Aim: the share of Ga replaced by Al that brings the formation energy of GaN (P4_2/mnm) to -0.544 eV/atom, within 0.050 eV/atom. Method: RPA@r2SCAN in VASP 6.6.1. Before these calculations, I had relaxed the crystal structures with HSE06. My calculations are restricted to the settings 0, 25, 50, 75 and 100 %, so I cannot evaluate any value in between.

I start at 25 %. The result is -0.821 eV/atom.

Too low so far. Since a single point does not tell me the direction, I run at 50 % as well and obtain -1.069 eV/atom.

The last step went the wrong way, so I go to 0 %, on the other side. It gives -0.575 eV/atom.

The result lies within the tolerance. I end the search after three runs.